**Screening crystals that contain nitrogen for a given density of states near the Fermi level**

Which of 11 crystals that contain nitrogen has a density of states near the Fermi level of 0.39 states/eV per atom, within 0.02 states/eV per atom? The density of states near the Fermi level is calculated for one candidate at a time with LDA in SIESTA. A relaxation with r2SCAN+D3(BJ) preceded these calculations and fixed the structures.

Each candidate's mean atomic mass is already available, as listed here.

```
candidate  structure  mean atomic mass (u)
MoN         P6_3/mmc                 54.98
In2B2PN3        P3m1                 40.53
MoN          WC type                 54.98
GaB2PN2         P3m1                 25.06
MoN        rock salt                 54.98
InB2PN2         P3m1                 32.57
AlB3SbN3        Pmm2                 27.90
AlB3AsN3        P3m1                 22.04
W2N3        P6_3/mmc                 81.94
ScB3N4          Imm2                 16.68
AlB2PN2         P3m1                 17.93
```

Previous work on crystals that contain nitrogen shows that their mean atomic masses and densities of states near the Fermi level mostly increase together, which guides the selection. For GaB2PN2, calculated first, the result is 0.13 states/eV per atom. To raise the result, we choose MoN (P6_3/mmc), whose mean atomic mass of 54.98 u is higher. The calculation gives 0.39 states/eV per atom. This crystal is therefore the one sought, and the search ends after two runs.